## Finding the pressure that gives FeSi (P2_13) the wanted volume per atom

At which pressure does the volume per atom of FeSi (P2_13) come to 10.168 Å³, within 0.030 Å³? Calculations with PET-OMAD-S in UPET answer this. Runs are possible at 0, 4, 8, 12 and 16 GPa and at no other setting.

We start at 16 GPa, which gives 10.009 Å³.

With the result too low, the choice of the next setting follows from the fact that pressure lowers the volume per atom. Running 12 GPa gives 10.150 Å³.

With this result inside the tolerance, the search for 10.168 Å³ is complete after two runs.